Identification of a crystal with a target formation energy among crystals that contain cobalt

Which of 13 crystals that contain cobalt has a formation energy of −1.4191 eV/atom, within 0.0600 eV/atom, was determined by calculating the formation energy of the candidates one by one with r2SCAN in VASP 6.6.1.

The mean atomic mass of each candidate, which is already known, is listed in the following table.

```json
[
  {"candidate": "CoGe2", "structure": "fluorite", "mean atomic mass (u)": 68.06},
  {"candidate": "Co2SeS", "structure": "P-6m2", "mean atomic mass (u)": 57.22},
  {"candidate": "Fe3CoNi4B4", "structure": "Amm2", "mean atomic mass (u)": 42.04},
  {"candidate": "Co3RuSi8", "structure": "R-3m", "mean atomic mass (u)": 41.88},
  {"candidate": "Co2GeO4", "structure": "spinel", "mean atomic mass (u)": 36.36},
  {"candidate": "Co3RuSi3Ge", "structure": "R3", "mean atomic mass (u)": 54.34},
  {"candidate": "CoNi5Pd2Si8", "structure": "Pm", "mean atomic mass (u)": 49.37},
  {"candidate": "Co2SiGe3", "structure": "Pn-3m", "mean atomic mass (u)": 60.64},
  {"candidate": "Ga4CoIr3", "structure": "Im-3m", "mean atomic mass (u)": 114.31},
  {"candidate": "Co5Pd", "structure": "P-3m1", "mean atomic mass (u)": 66.85},
  {"candidate": "ZrHfCo2Ni2Si4", "structure": "C2/m", "mean atomic mass (u)": 61.73},
  {"candidate": "MnAlCo2", "structure": "Heusler", "mean atomic mass (u)": 49.95},
  {"candidate": "CoCO3", "structure": "R-3c", "mean atomic mass (u)": 23.79}
]
```

Earlier results for crystals that contain cobalt show that those with a higher mean atomic mass mostly have a higher formation energy. This trend was used to guide the choice of candidates.

Initially, CoNi5Pd2Si8 was calculated, and its formation energy was found to be −0.4621 eV/atom.

Since the value exceeded the target, CoCO3, with a lower mean atomic mass of 23.79 u, was calculated next, yielding −1.4214 eV/atom.

With this value, the crystal sought was found, and no further candidates were examined.